# Search among crystals of four elements for a target band gap

Which of 13 crystals of four elements has a band gap of 2.05 eV within 0.10 eV? Candidates are calculated one after the other with LDA in GPAW. The input structures were relaxed with r2SCAN prior to this work. The mean atomic mass of each candidate is already known and is listed below.

| candidate | mean atomic mass (u) |
|---|---|
| BaCaZr2O6 (Fm-3m) | 45.6 |
| ScP2S4Br (P4/mmm) | 39.4 |
| Cu2HgSnS4 (I-42m) | 71.8 |
| Cd2PbTe2Se (Cm) | 127.7 |
| Hf2TiGeO8 (Cm) | 50.5 |
| AlGa2InO6 (R3) | 37.7 |
| ZrSiGeO6 (P2) | 32.0 |
| CrRuWN3 (P3m1) | 63.2 |
| TaNb3AsP3 (Cm) | 78.4 |
| ZrNi2PtSi4 (Pm) | 64.5 |
| ZnCu2GeTe4 (Ama2) | 96.9 |
| Ta2VWN4 (P3m1) | 81.6 |
| Y3Sc2Ga3N8 (Cm) | 42.4 |

In earlier results for crystals of four elements, mean atomic mass and band gap mostly change in opposite directions. Candidates are chosen accordingly.

Ta2VWN4 is calculated first and gives 0.00 eV. Too low. Moving to a lower mean atomic mass, the next run is BaCaZr2O6 (mean atomic mass 45.6 u), with a result of 3.14 eV. A linear estimate from the last two results gives a mean atomic mass of roughly 58.1 u. The closest remaining candidate is CrRuWN3 (63.2 u), with a result of 0.00 eV. Fitting a straight line to the last two points, the target corresponds to a mean atomic mass near 51.7 u. Hf2TiGeO8, at 50.5 u, is the nearest candidate left and yields 3.01 eV. Search status: closed, no match. Expected mean atomic mass of the wanted crystal: 50.5 u to 63.2 u, as inferred from the completed runs and the search rule. Untried candidates in this interval: none. Closest result: Hf2TiGeO8, with 3.01 eV.